Calculations with PBEsol+D3(BJ) in VASP serve to determine the thickness of a film with (11-20) faces at which Zn2BeSe2S (P3m1) reaches an ionisation energy of 5.92 eV, within 0.02 eV. Structures used here come from an earlier relaxation with r2SCAN. The accessible settings are limited to 3.8, 5.7, 7.6 and 9.5 Å, and no intermediate values can be run.

A first run at 3.8 Å yields 6.19 eV. With the first run at the end of the available range and its result too high, all remaining candidates lie on one side. 7.6 Å is tried next and gives 5.88 eV. Since the results at 3.8 Å and 7.6 Å bracket the target, 5.7 Å is tried next and gives 5.93 eV. This is within the tolerance of the target, and the search ends.